**Which pressure gives ScInN2 (P4/mmm) the wanted minimum direct gap**

Finding the pressure at which the minimum direct gap of ScInN2 (P4/mmm) is 0.682 eV, within 0.010 eV, took several PBEsol calculations in FLEUR MaX-R8.1, which I describe below. The geometries come from an earlier relaxation with PBE, not from these calculations. Runs are possible only at 0, 1.5, 3 and 4.5 GPa, so that is the set of settings to choose from.

I started at 0 GPa and got 0.611 eV.

With the first run at the very end of the range and its value too low, there was just one direction left to go. 3 GPa came next and gave 0.747 eV.

From a linear estimate based on the last two runs, the target should lie near 1.6 GPa, so I went to the nearest available setting, 1.5 GPa, and got 0.680 eV.

Since this lies within the tolerance, the search was complete after three runs.